The maximum zone-centre phonon frequency without LO shift of crystals that contain calcium and a search for a target value

We look for a maximum zone-centre phonon frequency without LO shift of 1448.1 cm⁻¹, within 40.0 cm⁻¹, among 12 crystals that contain calcium. The maximum zone-centre phonon frequency without LO shift is calculated with PBE in the unnamed code, one candidate at a time. Here is the mean nearest-neighbour distance of each candidate, as found in earlier calculations.

\begin{tabular}{lrr}
\hline
candidate & structure & mean nearest-neighbour distance (Å) \\
\hline
CaH2 & Pnma & 2.2912 \\
NaCaAsO4 & Pnma & 1.9009 \\
Sr2CaCl6 & I4/mmm & 2.8139 \\
Sr3CaNb2O9 & P-3m1 & 2.1344 \\
CaS & rock salt & 2.8559 \\
Na2CaIN & P4/mmm & 2.6260 \\
BaCaCd4Sb4 & P2/m & 3.0002 \\
Ca2TiSnO6 & P4/mmm & 2.1141 \\
KCaCO3F & P-6m2 & 1.7847 \\
CaSn2PbO6 & P4/mmm & 2.2062 \\
CaZn3O4 & Pm & 2.0127 \\
Ca4NbPS8 & C2/m & 2.5186 \\
\hline
\end{tabular}

To choose, we use what earlier results show for crystals that contain calcium. Those with a larger mean nearest-neighbour distance mostly have a lower maximum zone-centre phonon frequency without LO shift.

Our first calculation is for NaCaAsO4. It gives 835.0 cm⁻¹. The result is too low. We move to a smaller mean nearest-neighbour distance and take KCaCO3F (1.7847 Å). It gives 1428.0 cm⁻¹. It meets the target within the tolerance. We have found our crystal.